This search varies the pressure for CSO (R3m). The target band gap is 5.625 eV, within 0.040 eV. Each run is a calculation with HSE06+D3 in VASP. Only the settings 0, 1.5, 3 and 4.5 GPa can be computed.

The first run, at 0 GPa, gives 6.185 eV.

The value from the first run is too high. That run used an extreme setting, so only one direction is left. We take 3 GPa next. The result is 5.629 eV. This matches 5.625 eV within the tolerance. The search stops after two runs.